# Selecting from films that contain boron by surface energy

Calculations with PET-OMat-S+D3(BJ) in UPET were run on 10 films that contain boron, one at a time, to find one whose surface energy reached 0.8 J/m² within 0.1 J/m². The mean nearest-neighbour distance of each candidate was already known from earlier calculations:

| candidate | crystal structure | film | mean nearest-neighbour distance (Å) |
|---|---|---|---|
| AlBPN(11-20) | P3m1 | 9.5 Å | 1.7184 |
| Ga2BAs3(11-20) | P3m1 | 5.8 Å | 2.2521 |
| AlGaB2N4(010) | Cm | 4.2 Å | 1.5753 |
| AlB3As2P2(010) | Cm | 8.5 Å | 2.0294 |
| InBSbP(11-20) | P3m1 | 5.8 Å | 2.1525 |
| B3PN2(100) | Imm2 | 5.5 Å | 1.5690 |
| B6As(10-11) | R-3m | 9.7 Å | 1.7637 |
| CaB6(110) | Pm-3m | 5.9 Å | 1.8542 |
| Al2BAs3(010) | Imm2 | 17.1 Å | 2.2219 |
| BAs(110) | zinc blende | 6.8 Å | 2.0284 |

Previous results for films that contain boron had shown that the surface energy was mostly lower where the mean nearest-neighbour distance was larger. This was used to pick candidates. Started with AlBPN(11-20), which gave 1.7 J/m². The last result was above the target. Next was BAs(110), chosen for its larger mean nearest-neighbour distance of 2.0284 Å, and it gave 1.9 J/m². The result for BAs(110) moved away from the target, against the rule of thumb, so the mean nearest-neighbour distance was not all that counted. The search went on. Since the value was too high, the next candidate needed a larger mean nearest-neighbour distance. Al2BAs3(010), at 2.2219 Å, was run and gave 1.2 J/m². Too high, so a crystal with a larger mean nearest-neighbour distance was taken next: Ga2BAs3(11-20) (mean nearest-neighbour distance 2.2521 Å). It gave 0.7 J/m². The value fell within the tolerance, so the search ended with this crystal.